Our question concerns Nb2B2SO7 (Cm): which biaxial strain in the (010) plane yields an effective electron mass of 3.1 mₑ within 0.1 mₑ? We proceed by running PBEsol calculations in VASP. Calculations are available only at -3, -2, -1 and 0 %, so the answer has to be one of these settings.

At 0 %, the starting point, the result is 1.8 mₑ. The first run used a setting at the end of the available range, and its result was too low. Only settings on one side therefore remain, and the next to try is -2 %, which gives 2.7 mₑ. The linear estimate from the last two runs is about -2.9 %. The nearest setting we can use is -3 %, giving 3.1 mₑ. This is within the tolerance, so the search ends here.